Wanted is the shear strain between [110] and [001] at which the band gap of MgS (rock salt) comes to 2.75 eV, give or take 0.01 eV. The answer comes from calculations with PBE in FLEUR. The crystal structures used here were relaxed beforehand with PBEsol. Runs are possible only at 0, +1.5, +3 and +4.5 %.

At 0 %, the first calculation gives 2.81 eV. At the extreme setting of the first run, the value is too high. This leaves settings on one side only. The search moves to +3 %. It gives 2.66 eV. A linear estimate from the last two runs puts the target at about +1.2 %. The closest setting on offer is +1.5 %. It gives 2.74 eV. The result is close enough to the target. No further runs are needed.